### Finding the strain along [100] under uniaxial stress that gives Ge4Se3S (Pmc2_1) the wanted minimum direct gap

For Ge4Se3S (Pmc2_1), the minimum direct gap should come to 0.802 eV, within 0.007 eV, and the task is to find the strain along [100] under uniaxial stress that does this. Calculations are made with LDA in CP2K 2026.2. The crystal structures had been relaxed with rev-vdW-DF2 before these calculations. The calculations can be set up at -3, -2, -1 and 0 %, and at no other settings.

At -1 % the result is 0.853 eV.

That is higher than wanted. A second run at -2 %, to find the direction, gives 0.804 eV. That is close enough to the target of 0.802 eV, and the search stops after two runs.